Calculations with LDA, performed in GPAW, are used to locate the biaxial strain in the (0001) plane at which WMo2 (CdI2 type) has a volume per atom of 14.967 Å³, within 0.020 Å³. Within this study, a crystal can be computed at -1, -0.5, 0, +0.5 and +1 % only.

An initial run is made at −0.5 %, and it gives 15.053 Å³.

It is well established that stretching a crystal usually gives it more volume. As the current result was too high, the setting −1 % was the sensible next choice, and it returned 14.978 Å³.

That is close enough to the target of 14.967 Å³, so the search stops after two runs.